Selection of a crystal with a target density from crystals of space group R3 that contain oxygen

A density of 5.35 g/cm³, within 0.09 g/cm³, was sought among 14 crystals of space group R3 that contain oxygen by calculating one candidate at a time with MACE-MPA-0 in MACE. The mean atomic mass of each candidate is already known and is listed below.

```
candidate	mean atomic mass (u)
Ti2ZnCdO6	37
YAlO3	33
LaAl2Ga5O12	37
YAl2GaO6	31
Mg2HfTiO6	37
LaYAl2O6	38
In3BiO6	65
La2MgHfO6	58
BaAl2SnO6	41
La5YO9	62
AlGa4In3O12	42
NaNb2AgO6	41
LaAl2BiO6	50
InCuGeSnO6	47
```

Earlier results for crystals of space group R3 that contain oxygen show that those with a higher mean atomic mass mostly have a higher density. This relation was used to guide the choice of candidates.

1. The first candidate is La2MgHfO6, whose density was calculated as 7.14 g/cm³.
2. The target having been exceeded, Ti2ZnCdO6 was chosen for its lower mean atomic mass of 37 u. Its calculation gave 5.37 g/cm³.

Since the result corresponds to the target of 5.35 g/cm³, this crystal was taken as the one sought.